### Screening crystals with the half-Heusler structure by maximum zone-centre phonon frequency without LO shift

Here the search runs over crystals, not settings: 11 crystals with the half-Heusler structure, each calculated in turn with r2SCAN in VASP, until one has a maximum zone-centre phonon frequency without LO shift of 371.3 cm⁻¹ within 8.0 cm⁻¹.

The table below lists the mean nearest-neighbour distance of every candidate, taken from earlier calculations.

| candidate | mean nearest-neighbour distance (Å) |
|---|---|
| NbCoSb | 2.571 |
| VFeBi | 2.552 |
| MgAuSb | 2.803 |
| MnPtAs | 2.595 |
| AgHgO | 2.531 |
| MgAuSn | 2.787 |
| InNiBi | 2.765 |
| InNiSb | 2.695 |
| TiNiSi | 2.400 |
| NbRhGe | 2.572 |
| VFeP | 2.297 |

For crystals with the half-Heusler structure, earlier results suggest that the maximum zone-centre phonon frequency without LO shift is mostly lower when the mean nearest-neighbour distance is larger. We let this guide the search. The calculation for NbCoSb, the first candidate, gives 225.7 cm⁻¹. This lies below the target. A crystal with a smaller mean nearest-neighbour distance comes next, namely VFeP (2.297 Å), and the result is 372.8 cm⁻¹. That matches 371.3 cm⁻¹ closely enough, and we have found our crystal.